The ionisation energy is to be 6.079 eV, within 0.100 eV, for one of 8 films with (11-20) faces. Candidates are calculated singly with PBE+D3(BJ), using SIESTA 5.4.2. Before these calculations, the structures were relaxed with r2SCAN. From earlier calculations, the band gaps of the candidates are as follows.

```
candidate,crystal structure,film,band gap (eV)
CaSb2O6(11-20),P-31m,8.0 Å,1.78
InB3Sb2P2(11-20),R3m,7.4 Å,0.63
CsCd4P3(11-20),R-3m,8.7 Å,0.69
CaAgAs(11-20),P6_3/mmc,4.4 Å,0.67
CaClF(11-20),P6_3/mmc,5.9 Å,5.18
GaAlAs2(11-20),R3m,10.1 Å,0.86
MgZnSe2(11-20),P3m1,8.3 Å,2.68
Al2AsP(11-20),R3m,7.9 Å,1.31
```

For films with (11-20) faces, earlier results show the ionisation energy is mostly higher where the band gap is larger. That points the way.

The calculation for GaAlAs2(11-20), taken first, gives 5.019 eV. Below target, so the next candidate has a larger band gap. This is MgZnSe2(11-20), at 2.68 eV, giving 6.068 eV. That is close enough to the target, so this crystal is the answer.